Among 10 crystals of space group R-3m, which one has a density of 18.421 g/cm³, within 0.300 g/cm³? I find out with MACE-MPA-0 calculations in MACE 0.3.16, one crystal at a time.

For each candidate I already have the mean atomic mass, shown in the table below.

| candidate | mean atomic mass (u) |
|---|---|
| AlCo | 42.96 |
| Al2Cu3Rh3 | 69.17 |
| SiGe | 50.36 |
| LaSiO | 61.00 |
| Pt4B | 158.23 |
| MgO2 | 18.77 |
| AlAu | 111.98 |
| RbLaS2 | 72.12 |
| Nb4CrN5 | 49.37 |
| Zn2AsBr | 71.40 |

Among crystals of space group R-3m, earlier results show that a higher mean atomic mass mostly comes with a higher density. So I use the mean atomic mass to decide which candidate to try. I begin the search with Al2Cu3Rh3 and obtain 8.437 g/cm³. Too low. The next candidate should have a higher mean atomic mass, so I pick Pt4B (158.23 u), which gives 18.270 g/cm³. This is the crystal I was after, which ends the search.